This search looks for the share of Na replaced by Li at which the formation energy of Na3Sb (P6_3/mmc) equals -0.638 eV/atom, with a tolerance of 0.010 eV/atom. The calculations are done with PBEsol in GPAW 26.7.0. The accessible settings are limited to 0, 33.3, 66.7, 83.3 and 100 %.

The search begins at 33.3 %, which gives -0.445 eV/atom. The value is above the target, but the direction of change is not yet known. At 83.3 %, a second run gives -0.587 eV/atom. The last step went the right way but not far enough. The next run, at 100 %, gives -0.637 eV/atom. The target was -0.638 eV/atom. This result is within the tolerance, so no further run is needed.